At which share of Ga replaced by In does the lattice parameter a of GaAs (zinc blende) reach 6.10 Å, within 0.02 Å? Calculations with PET-MAD-S 1.6 in UPET are used to answer this question. Calculations are available only at the following settings: 0, 25, 50, 75 and 100 %.

At 75 %, the starting point, the calculation returns 6.00 Å. The result is too low. To learn which way the value moves, a second calculation is made at 50 %, which returns 5.89 Å. On a linear estimate from the last two runs, the target lies near 98 %. The nearest setting on offer is 100 %, with a result of 6.10 Å. The value is acceptably close to 6.10 Å, and no further runs are required.